Screening crystals of space group P2/m that contain sulfur for a chosen Debye temperature

Here is a search problem. Which of these 8 crystals of space group P2/m that contain sulfur has a Debye temperature of 243.32 K to within 10.00 K? We answer it with VASP 6.6.1 at the PBEsol level, one candidate after another.

We start from the volume per atom of the candidates, which earlier calculations provide:

| candidate | volume per atom (Å³) |
|---|---|
| ScInAg2S4 | 22.9 |
| FeSeS | 14.6 |
| KYSO | 21.5 |
| ScAg2SbS4 | 19.4 |
| ScAg2BiS4 | 20.0 |
| ScAg2AsS4 | 18.3 |
| FeRuS4 | 14.0 |
| PtSnS4 | 19.9 |

Among crystals of space group P2/m that contain sulfur, a larger volume per atom has mostly gone with a lower Debye temperature in earlier results, which tells us where to look.

Starting with ScAg2AsS4, we get 269.62 K. Too high a result points to a larger volume per atom, and ScAg2SbS4, at 19.4 Å³, is calculated next, yielding 247.09 K. So this crystal is the one we were looking for.